At which biaxial strain in the (100) plane does the density of Ba2HfS4 (I4/mmm) reach 4.89 g/cm³, to within 0.01 g/cm³? We answer this with PBE calculations in ABINIT. The set of possible settings is limited to -1.5, -0.75, 0, +0.75 and +1.5 %.

Starting at -0.75 %, we get 5.02 g/cm³. Because stretching a crystal usually lowers its density, a value that is too high calls for +0.75 % next. This run gives 4.91 g/cm³. The step helped but did not go far enough. At +1.5 %, further along, the result is 4.85 g/cm³. Neither +0.75 % nor +1.5 % gives a result within the tolerance, although the target of 4.89 g/cm³ lies between them and no setting lies between the two. Of these, +0.75 % is closest, with 4.91 g/cm³. Drawing a straight line between the two results, the target would be reached at about +1.00 %.

Here is the full list of runs, kept in the order in which they were made.

```
strain (%)  density (g/cm³)
-0.75                  5.02
0.75                   4.91
1.5                    4.85
```